Using VASP with PBEsol, the formation energy is calculated for one candidate at a time, to find which of 11 crystals that contain potassium has a value of -1.227 eV/atom, within 0.070 eV/atom.

The volume per atom of each candidate is already known from earlier calculations and is listed in the table below.

```
candidate    structure  volume per atom (Å³)
CsKPb2I6        P4/mmm                 48.90
Rb4KNaAu2O2     P4/mmm                 29.59
KNb2BiO6        P4/mmm                 13.21
KS           rock salt                 31.52
KBaZrNbO6        F-43m                 13.69
KYSO              P2/m                 21.55
K4AgAuP2            Cm                 27.25
KLaRu2O6          Amm2                 12.01
K4Li4SeS3         I4mm                 21.73
KMgHBr2           Pmmm                 22.77
K2SeI3Br3          R3m                 35.35
```

Among crystals that contain potassium, a larger volume per atom has mostly been found together with a higher formation energy in earlier results, so this helped decide which candidate to try next.

Starting with KNb2BiO6, the formation energy comes out as -2.117 eV/atom.

This is too low, so the next candidate has a larger volume per atom: KMgHBr2, with 22.77 Å³. It gives -1.240 eV/atom.

Since this lies within the tolerance, this crystal is the one being searched for.